At what pressure does TaMoC2 (R-3m) reach a mean nearest-neighbour distance of 2.197 Å, within 0.001 Å? Calculations with PBE in VASP can answer that, as follows. Of all the settings one might want, only 0, 3, 6 and 9 GPa can actually be computed.

A first run at 0 GPa comes out at 2.213 Å. So far the result is too high, and because pressure usually brings the atoms closer together, the search moves to 3 GPa. That run gives 2.206 Å. Drawing a straight line through the last two points puts the target near 6.9 GPa. I used 6 GPa, the closest available setting, and got 2.199 Å. Still short of the target, though moving the right way, so I continued to 9 GPa, which gives 2.193 Å. No setting hits the target. The target of 2.197 Å lies between the results for 6 GPa and 9 GPa, which are neighbouring settings, but neither result is within tolerance. The closest is 6 GPa, with 2.199 Å. A straight line between the two results reaches the target at about 7.0 GPa.